The biaxial strain in the (001) plane is varied for ZnSnTeC (I2_12_12_1). The aim is a strain normal to the plane of 0.863 %, with a tolerance of 0.200 %. UPET 0.3.1 computes each run with PET-OMat-S. The available settings are -2, -1, +1 and +2 %. No others can be used.

A run at +2 % comes first. It returns -1.594 %. The value so far is too low. We know that a crystal that is stretched in a plane usually gets thinner across it. The next setting is therefore +1 %. It gives -0.781 %. From the last two runs, a straight line gives about -1.0 %. We take -1 %, the nearest setting. It returns 0.933 %. This is close enough. The search is complete after three runs.